# Tuning the strain normal to the plane of HfTiCN (P4/mmm) by varying the biaxial strain in the (001) plane

The question was at which biaxial strain in the (001) plane HfTiCN (P4/mmm) would have a strain normal to the plane of 0.7 %, to within 0.1 %. Calculations with PBEsol in Quantum ESPRESSO were used to answer it. For this question, the available settings were -2, -1, +1 and +2 %, and each run used one of these values.

The search began at −1 %, with a result of 0.4 %.
At this point the value was too low. From physics, a crystal that is stretched in a plane usually gets thinner across it. Following this, −2 % was run next and gave 0.8 %.
This was within the tolerance of the target, so the search ended.